# Strain along [0001] under uniaxial stress as a handle on the minimum direct gap of MgCN2 (R-3m)

The goal is a minimum direct gap of 5.728 eV, within 0.008 eV, for MgCN2 (R-3m). The setting to adjust is the strain along [0001] under uniaxial stress, and each run uses HSE06 in VASP. You may choose from -3, -2, -1 and 0 %, and no other settings are possible.

A first calculation at 0 % yields 5.888 eV.

Since the starting setting was an extreme one and its result came out too high, the search can only move in one direction. Trying −2 % gives 5.785 eV.

A straight line through the last two runs reaches the target at about −3.1 %. The nearest available setting is −3 %, which gives 5.727 eV.

This result lies within the tolerance, and the search ends here.